### Searching crystals that contain oxygen for a target band gap

The search covers 10 crystals that contain oxygen, looking for a band gap of 4.07 eV with a tolerance of 0.20 eV. Each candidate is calculated separately with DD-r2SCANH in VASP. Structural relaxation preceded these calculations and used PBEsol.

The mean atomic mass of each candidate is already known and listed below.

```
candidate	mean atomic mass (u)
PbTiO3 (Amm2)	60.61
Na2GaH4ClO4 (P4/nmm)	18.27
ZrHfMo4O16 (C2/m)	41.34
Li3PO4 (I-42m)	14.47
SrMg2O3 (Immm)	30.70
Na2ScH4ClO4 (P4/nmm)	16.20
Na2BH4ClO4 (P4/nmm)	13.36
Li3VO4 (I-42m)	16.97
NaTaO3 (cubic perovskite)	50.39
KTaO3 (cubic perovskite)	53.61
```

For crystals that contain oxygen, earlier results link a higher mean atomic mass with a smaller band gap in most cases, which indicates where to look next. SrMg2O3 comes first and gives 6.40 eV. Since the result exceeds the target, the next choice is KTaO3, whose mean atomic mass of 53.61 u is higher. It yields 4.01 eV. This crystal meets the target of 4.07 eV, so the search ends after two runs.